At which biaxial strain in the (010) plane does the mean nearest-neighbour distance of TaVO5 (Pmn2_1) reach 1.7811 Å, within 0.0010 Å? We answer this with a series of PBE calculations in the unnamed code. Runs were possible at -0.8, 0, +0.8 and +1.6 % and at no other settings, which limits the question to these points.

At 0 %, the initial run gives 1.7878 Å. The value so far was too high. Because stretching a crystal usually moves its atoms apart, the next run used −0.8 %, which gave 1.7804 Å.

This lies within the tolerance, so the search ends here. By interpolation between the runs, the setting for exactly 1.7811 Å is about −0.724 %.